### Finding a crystal with a given density among crystals that contain carbon

Using PBEsol in SIESTA, we look through 10 crystals that contain carbon one by one for a density of 7.0 g/cm³, within 0.4 g/cm³.

Below, each candidate is listed with its known mean atomic mass.

```
candidate  structure  mean atomic mass (u)
Si6SnC           R3m                  37.4
TiTa2AlC2       P3m1                  76.8
GeSnPbC         P3m1                 102.6
TaWC2           R-3m                  97.2
NbVC            P3m1                  52.0
Ti8C5           R-3m                  34.1
HfTa4C5         C2/m                  96.2
Zr4WC5          R-3m                  60.9
TaNbC2         P-4m2                  74.5
SiSnPbC         Pmm2                  91.5
```

Earlier results for crystals that contain carbon show that those with a higher mean atomic mass mostly have a higher density, which guides the choice. We start with TaWC2, which gives 15.2 g/cm³. This is above the target, so we move to a crystal with a lower mean atomic mass, namely Ti8C5 (34.1 u), which gives 4.7 g/cm³. The last two results, taken on a straight line, reach the target at a mean atomic mass of approximately 47.9 u. The candidate closest to this value is NbVC (52.0 u), for which the result is 7.0 g/cm³. This is within tolerance. The answer is NbVC, with a value of 7.0 g/cm³, found after three runs.